Looking for a target effective hole mass among crystals of space group R3m

Which of these 9 crystals of space group R3m has an effective hole mass of 0.197 mₑ, within 0.010 mₑ? We'll check them one by one, using PBE+D3 in CP2K 2026.2.

First, the minimum direct gap of each candidate. These come from earlier calculations.

| candidate | minimum direct gap (eV) |
|---|---|
| LiBrO3 | 3.2 |
| In2SeS | 0.4 |
| AlBSbAs | 1.2 |
| Al2SeS | 2.3 |
| Al2In3As4P | 0.3 |
| InAlN2 | 0.5 |
| Zn3Cd5SeS7 | 1.1 |
| HgPbSe2 | 0.8 |
| CuTeCN | 1.5 |

Earlier results for crystals of space group R3m show a pattern. Those with a larger minimum direct gap mostly have a larger effective hole mass. We use that to pick the next candidate.

Let's begin with HgPbSe2. We get 0.467 mₑ. That's above the target. We go for a smaller minimum direct gap: Al2In3As4P, with 0.3 eV. Result: 0.089 mₑ. A linear estimate from the last two results says: minimum direct gap near 0.4 eV. The nearest candidate left is In2SeS, with 0.4 eV. Result: 0.200 mₑ. This crystal fits. The search ends here.